This section identifies a crystal among 9 films that contain tellurium whose surface energy equals 0.345 J/m² within 0.020 J/m². Each candidate is calculated in turn with SevenNet-l3i5+D3(BJ) in SevenNet. Earlier calculations provide the mean nearest-neighbour distance of each candidate, listed in the following table.

```
candidate	crystal structure	film	mean nearest-neighbour distance (Å)
BaLiTeF(100)	P4/nmm	6.7 Å	2.597
NbBiTe4(110)	Imma	11.4 Å	2.781
ZnCd2Te3(11-20)	P3m1	9.2 Å	2.705
BeCdHgTe3(11-20)	P3m1	8.9 Å	2.597
Mg4TeSe3(010)	Cm	6.4 Å	2.544
ReTeS(001)	F-43m	5.0 Å	2.449
Mg5TeSe3S(100)	Imm2	8.6 Å	2.510
Mg5TeS4(100)	I-4m2	4.1 Å	2.417
MgTe(110)	zinc blende	16.1 Å	2.746
```

The choice of candidates follows a trend seen in earlier results for films that contain tellurium. In these, a larger mean nearest-neighbour distance usually comes with a lower surface energy. The first candidate is MgTe(110), whose surface energy comes out at 0.449 J/m². Since the result is too high, the next candidate has a larger mean nearest-neighbour distance. NbBiTe4(110) (2.781 Å) gives 0.328 J/m². This crystal is therefore the one we look for, and the search ends.